Screening crystals of space group R3m by their volume per atom

Which of 14 crystals of space group R3m has a volume per atom of 13.98 Å³, within 0.80 Å³? To find out, the volume per atom is calculated for one candidate at a time with PBE+D3(BJ) in Quantum ESPRESSO 7.5.

The mean atomic mass is already known for every candidate, and the table below lists it.

```
candidate     mean atomic mass (u)
Cd2AsCl                       83.8
Bi2Sb2Te3Se3                 128.1
Zn2AsI                        83.1
GePbAs2                      107.4
LiNO3                         13.8
CdZnS2                        60.5
RbIO3                         52.1
Cd2TeSe                      107.8
Cd2BiCl                      117.3
Cd2SbCl                       95.5
ZnSnN2                        53.0
Mg2SbI                        74.3
Cd2PCl                        72.8
InBPN                         42.7
```

Among crystals of space group R3m, a higher mean atomic mass has mostly gone together with a larger volume per atom in earlier results, and the search uses this to decide which candidate to try.

The search begins with GePbAs2, which yields 30.10 Å³.

Since the value lies above the target, we turn to a crystal with a lower mean atomic mass, namely InBPN with 42.7 u, and obtain 13.81 Å³.

This is within the tolerance around the target of 13.98 Å³, so the crystal sought has been found.